## Search for the pressure that gives CaHfO3 (cubic perovskite) the wanted band gap

At which pressure does the band gap of CaHfO3 (cubic perovskite) reach 3.730 eV, within 0.005 eV? This was determined with PBE calculations in GPAW. Runs are restricted to 0, 3, 6, 9 and 12 GPa.

The search begins at 0 GPa, where the result is 3.649 eV. The first run was made at one end of the available range, and its result was too low. Only settings on one side of it therefore remain, and the next run uses 6 GPa, which gives 3.706 eV.

Joining the last two runs by a straight line gives an estimate of about 8.5 GPa, and the closest setting that can be used, 9 GPa, gives 3.730 eV. Since this is within the tolerance, no further runs are needed, and the search is complete after three runs.